Locating a prescribed effective hole mass among crystals that contain germanium

Question: which of the 16 crystals that contain germanium has an effective hole mass of 0.682 mₑ, within 0.090 mₑ? The effective hole mass is calculated with PBEsol in VASP, one candidate at a time. For each candidate, the band gap is already available from earlier calculations:

| candidate | structure | band gap (eV) |
|---|---|---|
| AlAgGe2O6 | R-3 | 1.871 |
| Ti4NiPt3Ge4 | P-43m | 0.721 |
| GeSnS2 | Pm | 0.351 |
| VTlGeC | R3m | 0.386 |
| BaLiAgGeSe4 | I-4 | 0.605 |
| Na4GeO3 | Cc | 1.906 |
| TiGeO4 | Cmmm | 1.214 |
| CsGeI3 | P4/mbm | 0.304 |
| Hf4Ni4GeSn3 | P-43m | 0.417 |
| Hf2SiGeO8 | P2/c | 4.783 |
| CdGePbS4 | I-4 | 1.964 |
| Si2GeSnO8 | Immm | 2.449 |
| Ga4Ge2SeS | I-4 | 0.491 |
| TaIrGe | half-Heusler | 0.910 |
| Li2MoGeO6 | R-3 | 2.382 |
| TiGe2SnO6 | R3m | 1.488 |

For crystals that contain germanium, earlier results indicate that band gap and effective hole mass mostly rise together: a larger band gap usually means a larger effective hole mass. The next candidate is picked on this basis.

First, CsGeI3. Result: 0.035 mₑ. Since the last result is too low, the next candidate has a larger band gap: TiGeO4, at 1.214 eV, giving 1.657 mₑ. Linear estimate from the last two results: band gap about 0.667 eV. Closest remaining candidate: Ti4NiPt3Ge4, at 0.721 eV. Result: 0.702 mₑ. This crystal is the one sought, and the search ends.